Goal: find the share of Se replaced by Te at which the formation energy of GaIn3Se4 (single layer) reaches -0.4287 eV/atom, within 0.0100 eV/atom. We run SevenNet-l3i5+D3(BJ) calculations in SevenNet. The setup allows runs at 0, 25, 50, 75 and 100 % and at no other settings.

Starting point 25 %. Result: -0.3726 eV/atom. Above target, direction unknown. Second run at 0 %: -0.4310 eV/atom. The result falls within the tolerance, and the search ends. An interpolation between the runs puts an exact -0.4287 eV/atom near 1.0 %.